The task is to find which of 15 crystals that contain praseodymium reaches a volume per atom of 17.65 Å³ ±0.50 Å³. Candidates are run one by one with PBE in VASP. Candidates and their known mean atomic mass:

```
candidate    structure  mean atomic mass (u)
Pr6Ni6P17        I-43m                 59.45
Pr2Mn2In9Ru       Cmcm                109.01
LaPrCo4P4       P4/mmm                 63.94
La3PrFe5Sb8       Amm2                106.53
PrNi2AsP        P4/nmm                 72.84
LaPrMn4Si4      P4/mmm                 61.19
Pr2Al2Co15        R-3m                 64.20
Pr3CoNi           Pnnm                108.07
Pr11Mn4Hg9        Cmmm                148.96
PrZn2Co2          Cmcm                 77.91
Pr4Ga12Co        Im-3m                 85.84
PrGaCo            Pnma                 89.86
PrGa3Co10         Fmm2                 67.10
PrTbZnNi2         C2/m                 96.52
PrSmCo17           R3m                 68.06
```

For crystals that contain praseodymium, previous calculations show mean atomic mass and volume per atom mostly rising together: a higher mean atomic mass, a larger volume per atom. The choice follows from that.

I started with PrSmCo17. Its volume per atom comes out as 12.92 Å³.

Fell short. Next, PrTbZnNi2, whose mean atomic mass is higher at 96.52 u, gives 20.22 Å³.

Joining the last two results by a straight line, the target falls at a mean atomic mass of about 86.50 u. Next is Pr4Ga12Co, at 85.84 u: 20.10 Å³.

Above the target. A lower mean atomic mass is tried with PrNi2AsP (72.84 u), which gives 16.11 Å³.

A straight line through the last two results puts the target at a mean atomic mass of about 77.86 u. Closest among those left is PrZn2Co2 (77.91 u), which gives 17.21 Å³.

This crystal fits, so the search stops.